## Tuning the density of WSeS (P3m1) through the biaxial strain in the (0001) plane

The density of WSeS (P3m1) depends on the biaxial strain in the (0001) plane. We look for the biaxial strain in the (0001) plane that gives 8.559 g/cm³, within 0.020 g/cm³. For this we run PBE+D3(BJ) calculations in VASP 6.6.1. The runs are limited to 0, +0.8, +1.6 and +2.4 %.

A first run at 0 % gives 8.779 g/cm³. The result so far is too high. We know that stretching a crystal usually lowers its density. So the next run uses +1.6 %. It gives 8.552 g/cm³. The result agrees with 8.559 g/cm³ within the tolerance. The search ends after two runs. The runs can be interpolated. Exactly 8.559 g/cm³ then corresponds to about +1.551 %.